# Choosing the share of Te replaced by Se for a target mean nearest-neighbour distance in WMoTe4 (single layer)

For WMoTe4 (single layer), we search for the share of Te replaced by Se that gives a mean nearest-neighbour distance of 2.5711 Å, with a tolerance of 0.0100 Å. The calculations use optB88-vdW in CP2K 2026.2. The available settings are 0, 25, 50, 75 and 100 %. Nothing in between can be computed.

The first setting is 75 %, which gives 2.6088 Å.

We are above the target and do not yet know which way to go, so we also run at 100 %. That gives 2.5731 Å. This is within the tolerance of the target, so the search stops here.